Mean nearest-neighbour distance of MoSi2 (I4/mmm) as a function of pressure

The aim is to find the pressure at which the mean nearest-neighbour distance of MoSi2 (I4/mmm) reaches 2.5852 Å, within 0.0020 Å. This is determined by calculations with PET-OMat-S in UPET. Runs can be carried out at 0, 3, 6 and 12 GPa only.

At 0 GPa, the starting point, the calculation returns 2.6022 Å.

At this stage the result is too high. It is known that pressure usually brings the atoms closer together. The search therefore moves to 3 GPa, where the calculated value is 2.5929 Å.

Fitting a straight line to the two most recent runs gives an estimate of about 5.5 GPa. The nearest setting that can be used is 6 GPa, where the result is 2.5842 Å.

The result matches the target within the tolerance, and the workflow stops after three runs.